Which biaxial strain in the (0001) plane gives ScGaIn2O6 (R3) a density of 5.90 g/cm³, within 0.01 g/cm³, is the question here, and calculations with MACE-MPA-0 in MACE 0.3.16 settle it. Only the settings -1.2, 0, +1.2 and +2.4 % enter the calculations, so the answer must come from among them.

The search starts at 0 %, where the result is 6.05 g/cm³.

The value so far is too high. Since stretching a crystal usually lowers its density, the search moves to +2.4 %, which gives 5.89 g/cm³.

This is within the tolerance of the target value, so the search ends.